## Finding a target ionisation energy among films that contain tellurium

Which of 9 films that contain tellurium has an ionisation energy of 5.784 eV, within 0.060 eV? To find out, the ionisation energy is calculated for one candidate at a time with RPBE in SIESTA 5.4.2. The structures used here were not relaxed with the same method but had been relaxed beforehand with PBE.

From earlier calculations, we know the band gap of each candidate. The values are collected in the table below.

```
candidate           crystal structure    film  band gap (eV)
TlBiTe2(10-10)                   R-3m   6.6 Å           0.15
GaCuTeSe(010)                      Cc  12.5 Å           0.99
Mg2Cd2TeSe3(11-20)               P3m1   4.4 Å           2.83
Mg2Zn2HgTe5(11-20)                R3m   4.5 Å           2.51
Mg2ZnHgTe4(11-20)                 R3m  11.4 Å           1.69
Ag2Te(001)                     P2_1/c   7.7 Å           0.64
MgZn4Te5(11-20)                   R3m   8.8 Å           2.21
La2ZnP2Te(11-20)                P-6m2   4.6 Å           1.29
CdPbTe2(11-20)                   R-3m   9.0 Å           0.85
```

Among films that contain tellurium, a larger band gap has mostly gone together with a higher ionisation energy in earlier results, and the search uses this to decide which candidate to try. Taking GaCuTeSe(010) first, we obtain 4.728 eV. Being below the target, the result points toward a larger band gap, so we calculate MgZn4Te5(11-20) (2.21 eV) and find 5.295 eV. The result falls short of the target. We therefore choose Mg2Cd2TeSe3(11-20), with its larger band gap of 2.83 eV, and the calculation gives 5.938 eV. A straight line through the last two results puts the target at a band gap of about 2.68 eV. Of the candidates left, Mg2Zn2HgTe5(11-20) comes nearest, at 2.51 eV, and it gives 5.500 eV. At this point the search comes to an end without finding the crystal it was after. Both the guiding rule and the earlier results indicate a band gap between 2.51 eV and 2.83 eV, but among the candidates not yet tried there is none whose band gap lies between these bounds. The closest of the computed values was that of Mg2Cd2TeSe3(11-20), namely 5.938 eV.